The question is which of these 12 selenium-doped crystals has a change in volume per atom of 5.44 %, within 0.20 %. The change in volume per atom is calculated with r2SCAN in the unnamed plane-wave code, one candidate at a time.

The distance to the site's neighbours of each candidate is already known from earlier calculations:

| candidate | crystal structure | defect | mean distance to neighbours (Å) |
|---|---|---|---|
| Zr3O | P6_322 | Se-doped, cell of 24 atoms | 2.57 |
| WP2 | Cmc2_1 | Se-doped, cell of 36 atoms | 2.27 |
| Nb3Te | Pm-3n | Se-doped, cell of 32 atoms | 2.91 |
| SnS | Pnma | Se-doped, cell of 32 atoms | 2.75 |
| AlN | wurtzite | Se-doped, cell of 48 atoms | 2.32 |
| AlP | zinc blende | Se-doped, cell of 54 atoms | 2.55 |
| NbN | NiAs type | Se-doped, cell of 36 atoms | 2.41 |
| Ga7InP8 | I-4m2 | Se-doped, cell of 32 atoms | 2.56 |
| LaBr3 | P6_3/m | Se-doped, cell of 24 atoms | 3.47 |
| AlGaInSb3 | Cm | Se-doped, cell of 36 atoms | 2.70 |
| RuO2 | P4_2/mnm | Se-doped, cell of 24 atoms | 2.23 |
| HfN | NiAs type | Se-doped, cell of 48 atoms | 2.49 |

The choice follows a trend seen in earlier results for selenium-doped crystals: those with a larger distance to the site's neighbours mostly have a smaller change in volume per atom.

Starting with Se-doped LaBr3, the calculated change in volume per atom is 0.40 %.

The result is below the target, so I moved to a crystal with a smaller distance to the site's neighbours, namely Se-doped AlGaInSb3 at 2.70 Å. It gives 0.13 %.

Against the rule of thumb, Se-doped AlGaInSb3 took the value further from the target. Clearly the distance to the site's neighbours does not decide everything, and the search continues. Since the value falls short, a candidate with a smaller distance to the site's neighbours comes next. That is Se-doped RuO2 (2.23 Å), which gives 5.41 %.

That is within the tolerance, so this crystal is the one being looked for.